A target volume per atom among crystals of four elements

The question is which of 8 crystals of four elements reaches a volume per atom of 14.7 Å³, to within 0.2 Å³. Each candidate is calculated in turn using TM in VASP. The following table gives the known mean atomic mass of each candidate.

```
candidate           mean atomic mass (u)
BaTiGaIr (F-43m)                     112
Ba2ScTiO6 (Fm-3m)                     46
La2MgHfO6 (R-3)                       58
Ba2ZrTiSe6 (Fm-3m)                    89
SrMnWO6 (P312)                        47
NiCuAg2Sn2 (Immm)                     96
Ba2ScZrO6 (Fm-3m)                     51
Ba2ScHfO6 (Fm-3m)                     59
```

Earlier results for crystals of four elements show that those with a higher mean atomic mass mostly have a larger volume per atom. This was used to guide the choice of the next candidate.

Starting with SrMnWO6, the calculated volume per atom is 13.4 Å³.

Because this is too low, we move to a higher mean atomic mass and calculate Ba2ScZrO6, whose mean atomic mass is 51 u. This gives 14.8 Å³.

The result matches the target of 14.7 Å³ within the tolerance, so this crystal is the one sought.